The question is which biaxial strain in the (001) plane brings the band gap of ZrTi3O8 (Pm) to 3.093 eV, within 0.020 eV. Calculations with PBEsol in the unnamed plane-wave code answer it. The set of possible settings is limited to -2.4, -1.6, -0.8 and 0 %.

First setting: -0.8 %. Result: 3.048 eV. The result lies below the target. With one point, the trend is unknown. The next run, at -2.4 %, gives 3.177 eV. A straight line through the last two results points to roughly -1.36 %. The next run uses -1.6 %, the nearest setting. It yields 3.129 eV. No available setting hits 3.093 eV within the tolerance. The target lies between the results for -1.6 % and -0.8 %. The closest is -1.6 %, with 3.129 eV. Interpolating linearly between -1.6 % and -0.8 % gives about -1.24 %.